# Finding a target formation energy among crystals that contain zirconium

The question here was which of the 10 crystals that contain zirconium reaches a formation energy of -1.4765 eV/atom to within 0.0900 eV/atom. I used PBE in VASP and calculated the candidates one after the other.

The following table shows the volume per atom of the candidates, as known from earlier calculations.

```json
[
  {"candidate": "ZrTi2PtSi4 (Pm)", "volume per atom (Å³)": 15.626},
  {"candidate": "ZrTa3Si4 (Pm)", "volume per atom (Å³)": 15.929},
  {"candidate": "Zr2Ge2PI (P4mm)", "volume per atom (Å³)": 20.992},
  {"candidate": "SrZrAl4Pd4 (P4mm)", "volume per atom (Å³)": 18.818},
  {"candidate": "ZrC (zinc blende)", "volume per atom (Å³)": 16.505},
  {"candidate": "MgZrO3 (R3c)", "volume per atom (Å³)": 11.761},
  {"candidate": "Zr2SiGeO8 (Cmm2)", "volume per atom (Å³)": 10.913},
  {"candidate": "ZrCuP (P-62m)", "volume per atom (Å³)": 15.184},
  {"candidate": "ZrTiGe2 (Pmma)", "volume per atom (Å³)": 17.901},
  {"candidate": "Zr2Au (I4/mmm)", "volume per atom (Å³)": 21.300}
]
```

Among crystals that contain zirconium, a larger volume per atom mostly goes with a higher formation energy, according to earlier results. This helped me decide which candidate to try. The search started with Zr2Au, whose formation energy turned out to be -0.4338 eV/atom. This was too high, so I chose a crystal with a smaller volume per atom next: ZrTiGe2, whose volume per atom is 17.901 Å³. It gave -0.5158 eV/atom. To bring the result down, I went to ZrCuP, which has a smaller volume per atom (15.184 Å³). Its result was -0.7845 eV/atom. Since the result was above the target, I moved to a smaller volume per atom and tried MgZrO3 (11.761 Å³), which gave -3.1348 eV/atom. In the end, the search gave no crystal in the range I needed. My results and the search rule placed the wanted volume per atom between 11.761 Å³ and 15.184 Å³, and none of the candidates still open to me has a value there. The nearest result I obtained belongs to ZrCuP, with -0.7845 eV/atom.